The minimum direct gap of crystals of space group P6_3/mmc: a screening study

Among 10 crystals of space group P6_3/mmc, a crystal with a minimum direct gap of 1.31 eV, within 0.10 eV, is sought. Each candidate is calculated in turn with rSCAN using GPAW. Earlier calculations give the following values of mean nearest-neighbour distance for the candidates.

| candidate | mean nearest-neighbour distance (Å) |
|---|---|
| YGaO3 | 2.003 |
| C | 1.533 |
| GaInO3 | 1.997 |
| ScN | 2.138 |
| LuGaO3 | 1.999 |
| Li3Sb | 2.711 |
| Si | 2.351 |
| AlN | 1.901 |
| Na3Sb | 3.127 |
| Ge | 2.453 |

Among crystals of space group P6_3/mmc, those with a larger mean nearest-neighbour distance have mostly had a smaller minimum direct gap in earlier results, and the search uses this as a guide.

First, GaInO3 is calculated. Its minimum direct gap is 2.33 eV.

The result is too high. The next candidate, Ge, has a larger mean nearest-neighbour distance (2.453 Å) and gives 0.26 eV.

Linear estimation from the last two results places the target near a mean nearest-neighbour distance of 2.222 Å. The closest remaining candidate is ScN, at 2.138 Å, which gives 1.55 eV.

A straight line through the last two results puts the target at a mean nearest-neighbour distance of about 2.197 Å. Of the remaining candidates, Si comes nearest (2.351 Å) and gives 1.36 eV.

This lies inside the tolerance, which identifies this crystal as the one sought.